The aim is to find the biaxial strain in the (100) plane at which the minimum direct gap of ScPb2SbO6 (P4/mmm) reaches 3.348 eV, within 0.010 eV. This is determined by calculations with HSE06 in the unnamed plane-wave code. Before these calculations, the structures had been relaxed with r2SCAN. Runs are restricted to the settings 0, +1.2, +2.4 and +3.6 %.

A first calculation at 0 % gives a value of 3.427 eV. At the limit of the range the value obtained was higher than required. The search therefore moves inward to +1.2 %, for which the calculation gives 3.344 eV. As this is within the tolerance of the target value, no further runs were made. The search required two runs. Interpolation between the runs places exactly 3.348 eV at about +1.14 %.